## A search through crystals that contain tantalum for a given shear modulus

Among 11 crystals that contain tantalum, the search looks for one whose shear modulus comes to 88.5 GPa, give or take 2.0 GPa, calculating candidates one by one with PET-OMat-S in UPET. Each candidate's formation energy has been calculated before, and those values are collected below.

```
candidate,structure,formation energy (eV/atom)
Ta3NbMo4,P4/mmm,-0.158
TaCo6W,P4/mmm,-0.153
HfTaVN3,P3m1,-1.247
TaAl10W,P312,-0.163
TaNiGe,P6_3mc,-0.344
TaNbSb2,Imm2,-0.030
Ta4Co2WMo,P4/nmm,-0.096
TaNbMo3,R3m,-0.128
TiTaSi,P3_212,-0.408
Ta2CuRu,P4mm,-0.103
TaNbW2,C2/m,-0.045
```

Earlier results for crystals that contain tantalum offer a useful guide: among them, a higher formation energy mostly goes with a lower shear modulus. That pattern shapes the choice of which candidate to try.

1. First in line is TaNbMo3, with a calculated shear modulus of 82.5 GPa.
2. Since the value is below the target, the search moves to a crystal with a lower formation energy, namely TaAl10W (−0.163 eV/atom), which gives 89.8 GPa.

That falls inside the tolerance, so this is the crystal the search set out to find.